Which of 8 crystals with the wurtzite structure has an effective hole mass of 0.4 mₑ, within 0.1 mₑ? The effective hole mass is calculated with AM05 in SIESTA, one candidate at a time.

For each candidate, the band gap from earlier calculations is as follows.

```
candidate  band gap (eV)
BN                  5.11
GaN                 1.92
AlSb                1.06
AlP                 1.89
SiC                 2.15
AlN                 4.24
InP                 0.69
GaP                 1.31
```

Earlier results for crystals with the wurtzite structure show that those with a larger band gap mostly have a larger effective hole mass. This guides the choice here.

The search starts with InP, which gives 0.1 mₑ. To bring the value up, SiC follows, whose band gap of 2.15 eV is larger. Result: 0.7 mₑ. Joining the last two results by a straight line points to a band gap of about 1.42 eV. Among the rest, GaP, at 1.31 eV, is closest. Its result is 0.2 mₑ. The last two results, on a straight line, call for a band gap near 1.65 eV. AlP comes closest with 1.89 eV and gives 0.5 mₑ. This is the crystal that was sought, and the search ends.